The aim is to find, among 10 crystals that contain carbon, one whose shear modulus equals 65.4 GPa within 5.0 GPa. Candidates are calculated one at a time with PET-OMAD-S, using UPET.

For each candidate, the formation energy from earlier calculations is given below.

```
candidate         formation energy (eV/atom)
HfWC (P3m1)                           -0.457
Si4Ge5Sn2C (Cm)                        0.158
TaNb3C4 (Pm-3m)                       -0.645
Nb8C5N (Cmmm)                         -0.731
Ta4MoC5 (C2/m)                        -0.534
Ti6C5 (C2/m)                          -0.939
HfTi3C2N2 (Pmm2)                      -1.492
Ge7C (P3m1)                            0.319
NbGaC2 (P-3m1)                         0.314
Hf4TaC5 (R-3m)                        -0.975
```

The choice of candidates follows a trend from earlier results for crystals that contain carbon: a higher formation energy mostly comes with a lower shear modulus.

For Hf4TaC5, the first candidate, the shear modulus comes out as 170.3 GPa.

The value is too high. We therefore turn to NbGaC2, whose formation energy is higher at 0.314 eV/atom, and obtain 63.2 GPa.

NbGaC2 gives 63.2 GPa, which meets the target, and the search ends.